**Finding a crystal with a given ionisation energy among films that contain selenium**

Which of 12 films that contain selenium has an ionisation energy of 5.73 eV, within 0.07 eV? We calculated the ionisation energy one candidate at a time with PBE in GPAW with local orbitals. Earlier calculations provide the band gap for the candidates, as summarised in the table.

\begin{tabular}{lrrr}
\hline
candidate & crystal structure & film & band gap (eV) \\
\hline
TaNbSe3(010) & P2\_1/m & 5.2 Å & 0.391 \\
GeSnSe2(11-20) & R3m & 6.2 Å & 0.696 \\
SnPb3Te3Se(110) & P4/mmm & 16.1 Å & 0.238 \\
In2Sb2Te5Se(010) & Cm & 4.3 Å & 1.621 \\
SnPb2SeS2(11-20) & P3m1 & 8.5 Å & 1.095 \\
TlAgSe(010) & Pnma & 4.7 Å & 0.949 \\
Pb2SeS(11-20) & R-3m & 4.3 Å & 1.656 \\
In2Se3(100) & Imm2 & 4.2 Å & 1.887 \\
Cd3Te2Se(11-20) & P3m1 & 9.2 Å & 1.371 \\
Zn4Te2SeS(010) & Cm & 10.4 Å & 1.791 \\
Mg2SeS(11-20) & P3m1 & 10.4 Å & 2.970 \\
CdPbTeSe(11-20) & R3m & 4.4 Å & 2.053 \\
\hline
\end{tabular}

Earlier results for films that contain selenium show that those with a larger band gap mostly have a higher ionisation energy, which guides the choice among these candidates. Starting with Pb2SeS(11-20), we obtain 4.64 eV. The value is below the target, and the next candidate therefore has a larger band gap. For Mg2SeS(11-20), with 2.970 eV, the result is 6.39 eV. The result exceeds the target, so the next choice was CdPbTeSe(11-20), with its smaller band gap of 2.053 eV. It gives 5.11 eV. Taken together, the results so far and the rule guiding the search place the wanted crystal at a band gap between 2.053 eV and 2.970 eV, but none of the remaining untried candidates falls in that range. The closest result was that of CdPbTeSe(11-20), at 5.11 eV, so the search ends here after three runs without a match.